I looked among 11 crystals that contain lithium for a Fermi velocity of 8.390 ×10⁵ m/s, within 0.300 ×10⁵ m/s. The Fermi velocity was calculated for one candidate after another, with PBE in Elk 10.4.9. All calculations start from structures that I relaxed earlier with PBEsol. I already had the mean atomic mass for each candidate, as given below.

```
candidate          mean atomic mass (u)
Li3Hg (Fm-3m)                     55.35
LiCdAg2 (Heusler)                 83.77
LiSbS2 (Pmmm)                     48.21
LiGa2Pd (Heusler)                 63.20
LiWO2 (R-3m)                      55.69
LiSc (CsCl type)                  25.95
Li2GaAu (F-43m)                   70.14
Li2AlAg (F-43m)                   37.18
Li2AlRh (F-43m)                   35.94
Li3Pb (Fm-3m)                     57.00
LiHg (CsCl type)                 103.77
```

For crystals that contain lithium, earlier results indicate that a higher mean atomic mass mostly goes with a higher Fermi velocity, and I chose the candidates with this in mind.

My first calculation was for Li2GaAu. The result is 10.374 ×10⁵ m/s. Too high, so I looked for a lower mean atomic mass and took LiWO2 (55.69 u). The result is 8.242 ×10⁵ m/s. This is the crystal sought, with a value that matches 8.390 ×10⁵ m/s within the tolerance.